Which of 12 crystals of the CdI2 type has a Fermi velocity of 2.89 ×10⁵ m/s, within 0.20 ×10⁵ m/s? To find out, I calculated the Fermi velocity with r2SCAN in GPAW for one candidate after another. Before these calculations, the crystal structures were relaxed with rev-vdW-DF2.

Here are the candidates with their mean atomic mass, which I had before the search.

```
candidate,mean atomic mass (u)
FeCl2,42
ReTe2,147
PtTe2,150
PdTe2,121
GeSe2,77
FeI2,103
NiTe2,105
FeBr2,72
CoTe2,105
PtSe2,118
WS2,83
MnTe2,103
```

The choice of candidates follows earlier results for crystals of the CdI2 type: there, those whose mean atomic mass is higher mostly have a Fermi velocity that is higher as well.

1. The search began with PdTe2, which gave a Fermi velocity of 7.02 ×10⁵ m/s.
2. Too high. I picked FeCl2 next, with a lower mean atomic mass of 42 u, and obtained 1.76 ×10⁵ m/s.
3. The value lies below the target, so I went on to FeBr2, whose mean atomic mass is higher (72 u). It gave 1.63 ×10⁵ m/s.
4. The result for FeBr2 moved away from the target, against the rule of thumb, so the mean atomic mass is not all that counts here. I carried on with the search regardless. To bring the value up, I turned to a crystal with a higher mean atomic mass. That was WS2, at 83 u, which gave 4.55 ×10⁵ m/s.
5. From a linear estimate through the last two results, the target lies near a mean atomic mass of 77 u. The closest remaining candidate is GeSe2, at 77 u. It gave 3.01 ×10⁵ m/s.

That matches the target of 2.89 ×10⁵ m/s within the tolerance, which makes this crystal the one sought. The search took five runs.